Question: which strain along [1-100] under uniaxial stress gives Mg2Cu (P6_222) a uniaxial stress of 0.74 GPa, to within 0.10 GPa? Runs with VASP at the PBEsol level settle it. The calculations are limited to -2, -1, +1 and +2 %.

At +2 %, the starting value is 1.41 GPa. +1 % is run next, because the value is too high and more stretching needs more tensile stress. It gives 0.70 GPa. This lies close enough to the target of 0.74 GPa, and the search is complete after two runs.